The task here is to find the thickness of a film with (001) faces at which HfO2 (P2_1/c) has a band gap of 4.334 eV, allowing 0.006 eV either way. The calculations use PBE in Quantum ESPRESSO 7.5. I can only run the calculation at the following settings: 5.2, 7.9, 10.5 and 13.1 Å.

My first run is at 7.9 Å. The result is 4.353 eV. Since the result lies above the target and one run says nothing about the direction, I add a run at 5.2 Å, which gives 4.369 eV. Since the last step took me further from the target, the next run is at 13.1 Å, on the other side. It yields 3.830 eV. With the target caught between 7.9 Å and 13.1 Å, the next run is at 10.5 Å, which gives 4.338 eV. The result is close enough to the target, so I end the search after four runs.